## Screening crystals that contain iridium by longitudinal speed of sound

Target: longitudinal speed of sound of 4.150 km/s, tolerance 0.060 km/s, among 10 crystals that contain iridium. Longitudinal speed of sound is computed per candidate, using PET-OMat-S in UPET. Available beforehand: mean atomic mass for every candidate.

\begin{tabular}{lrr}
\hline
candidate & structure & mean atomic mass (u) \\
\hline
Cu5Ir3 & Cmm2 & 112 \\
TaCo2Ir & P4/mmm & 123 \\
CrCoIrPb & F-43m & 128 \\
Ni2PdIrSi4 & Pm & 66 \\
Pt3IrSi4 & Cm & 111 \\
Ir2P & antifluorite & 138 \\
Fe2Ni2Pt3Ir & Pmmm & 126 \\
Ni3IrSi3Ge & Pm & 66 \\
CoIrRuSi6 & P3m1 & 58 \\
Ni2PtIrSi2Ge2 & Pm & 88 \\
\hline
\end{tabular}

For crystals that contain iridium, a higher mean atomic mass has mostly gone with a lower longitudinal speed of sound in earlier results. That trend steers the selection. The first crystal calculated is CrCoIrPb, with a longitudinal speed of sound of 3.967 km/s. The result is below target, so TaCo2Ir, with a lower mean atomic mass of 123 u, is next. It gives 5.467 km/s. Line through the last two results: mean atomic mass ≈ 127 u. Nearest candidate left is Fe2Ni2Pt3Ir at 126 u. It gives 4.186 km/s. That matches the target of 4.150 km/s, so this crystal is the answer. Search closed after three runs.